### A crystal with the wanted maximum zone-centre phonon frequency without LO shift among crystals that contain tin

The target was a maximum zone-centre phonon frequency without LO shift of 381.63 cm⁻¹, within 30.00 cm⁻¹. The candidates were 13 crystals that contain tin. I calculated one at a time, with PBE in GPAW. Here is the bulk modulus of each candidate from earlier calculations.

| candidate | bulk modulus (GPa) |
|---|---|
| SiSn (P-6m2) | 56 |
| TiGe2SnO6 (P4/mmm) | 168 |
| Si7Sn (P-43m) | 79 |
| HfSi2SnO8 (I-4m2) | 198 |
| SnO2 (rutile) | 176 |
| MgSnN2 (P3m1) | 115 |
| Hg2Sn (antifluorite) | 33 |
| SiSn (Pmma) | 54 |
| SiSnC2 (P6_3mc) | 159 |
| PtSn2 (fluorite) | 92 |
| SrTi2SnO6 (Fm-3m) | 173 |
| Si6SnPb (R3m) | 65 |
| Si2GeSnC2 (P3m1) | 107 |

Earlier results help here. For crystals that contain tin, those with a higher bulk modulus mostly show a higher maximum zone-centre phonon frequency without LO shift. So the bulk modulus guides the search. I started with SiSnC2, which gave 856.57 cm⁻¹. Too high. Next was Si6SnPb, with a lower bulk modulus of 65 GPa. The result was 430.32 cm⁻¹. A straight line through the two latest results hits the target at a bulk modulus of about 54 GPa. The best match left is SiSn (Pmma), at 54 GPa, and it gave 386.72 cm⁻¹. This one fits, so I stopped here.